**Tuning the density of Ni2Ge (Pnma) by biaxial strain in the (100) plane**

This protocol describes a search for the biaxial strain in the (100) plane at which the density of Ni2Ge (Pnma) equals 9.100 g/cm³ within 0.007 g/cm³. All runs use WC in SIESTA. In this protocol, the allowed settings are fixed to -3, -2, -1 and 0 %. Intermediate settings cannot be run.

Run 1 is made at 0 %. Result: 9.042 g/cm³. Known from physics: stretching a crystal usually lowers its density. With the current value too low, the search moves to −1 % and obtains 9.103 g/cm³. The result is within the tolerance, which completes the search. In total we made two runs.